A search among crystals with the rock-salt structure for a given effective hole mass

The task is to find, among 11 crystals with the rock-salt structure, a crystal with an effective hole mass of 0.543 mₑ, within 0.050 mₑ. Candidates are calculated one at a time with r2SCAN in Quantum ESPRESSO. All structures were relaxed with PBEsol before these calculations.

For each candidate, the band gap from previous calculations is given in the table below.

```
candidate  band gap (eV)
CaS                 2.81
KCl                 5.82
NaBr                4.94
SrO                 3.82
LiI                 5.31
NaCl                5.94
NaI                 4.53
MgO                 5.49
SrS                 2.89
BaS                 2.54
CsF                 6.18
```

In earlier results for crystals with the rock-salt structure, the effective hole mass is mostly larger when the band gap is larger. This relation is used to select the next candidate. The search starts with NaBr, which gives 1.014 mₑ. This is above the target, so the next candidate has a smaller band gap: SrO, with a band gap of 3.82 eV. It gives 0.876 mₑ. Too high. Moving to a smaller band gap, the next candidate is CaS (2.81 eV), with a result of 0.511 mₑ. This crystal therefore meets the criterion, and the search stops after three runs.